The strain along [100] under uniaxial stress is sought at which the uniaxial stress of AlInCu2O4 (C2/m) comes to 1.291 GPa, within 0.300 GPa. The uniaxial stress is calculated with SevenNet-0+D3(BJ) in SevenNet 0.13.0. The admissible settings are -1, -0.5, +0.5 and +1 %, and no others.

First run, at +1 %: 2.838 GPa. Result so far: too high. Known relation: more stretching needs more tensile stress. Next setting accordingly: +0.5 %. Value: 1.374 GPa. This is close enough to the target, and the search ends here after two runs.